**Choosing among crystals that contain arsenic to match a set density**

The question here is which of 9 crystals that contain arsenic has a density of 3.015 g/cm³, to within 0.200 g/cm³. We calculate the density for one candidate at a time with PBE+D3(BJ) in VASP 6.6.1. We already have the mean atomic mass for all the candidates. It is given in the table below.

```
candidate   structure  mean atomic mass (u)
In2As3P4N3       P3m1                 51.69
Lu2Bi2AsCl       P3m1                146.38
Al4As2PN         Pmm2                 37.84
AsPSe3           C2/m                 68.56
NbAsI            P3m1                 98.24
Al4Sb3As        P-43m                 68.52
AlIn4SbAs4        I-4                 90.77
PdAs2          I4/mmm                 85.42
Ti2As3P2I3         Cm                 76.31
```

In earlier work on crystals that contain arsenic, the density has generally been higher where the mean atomic mass is higher, so we pick candidates with that in mind.

Starting with AsPSe3, the result is 5.234 g/cm³.

Since the value is too high, a crystal with a lower mean atomic mass comes next. That is Al4As2PN, at 37.84 u, and it yields 3.151 g/cm³.

That makes this the crystal we were after, and the search is complete.